# Searching crystals that contain selenium for a target band gap

This search covered 11 crystals that contain selenium and sought a band gap of 2.07 eV, within 0.09 eV. Each candidate was calculated individually with GLLB-SC using GPAW. The geometries were taken from an earlier relaxation with r2SCAN. The mean atomic mass, already known for every candidate, is listed in the following table.

\begin{tabular}{lrr}
\hline
candidate & structure & mean atomic mass (u) \\
\hline
Mg8TeSe3S4 & P3m1 & 42.9 \\
Mg2Cd2Te3Se & Fmm2 & 91.9 \\
Zn4SeS3 & Pmm2 & 54.6 \\
Zn6Se5S & Cm & 68.3 \\
Cd3HgSe4 & Pm & 106.7 \\
Pb2TeSe & Cm & 155.2 \\
ZnCdTeSe & R3m & 96.1 \\
HfSnTe2Se2 & C2 & 118.4 \\
Zn2TeSe & P-4m2 & 84.3 \\
Zn4Cd4Te5Se3 & Pm & 99.1 \\
Cd2TeSe & F-43m & 107.8 \\
\hline
\end{tabular}

The selection relied on a trend observed earlier for crystals that contain selenium: where the mean atomic mass was higher, the band gap was mostly smaller.

For ZnCdTeSe, calculated first, the band gap came out as 1.39 eV.

The result fell short of the target, so a candidate with a lower mean atomic mass was calculated next. For Zn6Se5S, with 68.3 u, the result was 2.45 eV.

A linear estimate from the last two results indicated a mean atomic mass of about 78.3 u. The nearest remaining candidate, Zn2TeSe (84.3 u), yielded 1.71 eV.

The interval from 68.3 u to 84.3 u in mean atomic mass was indicated by the results and the search rule as the location of the wanted crystal. No untried candidate lay within it, so the search was closed. The closest computed value was that of Zn2TeSe, 1.71 eV.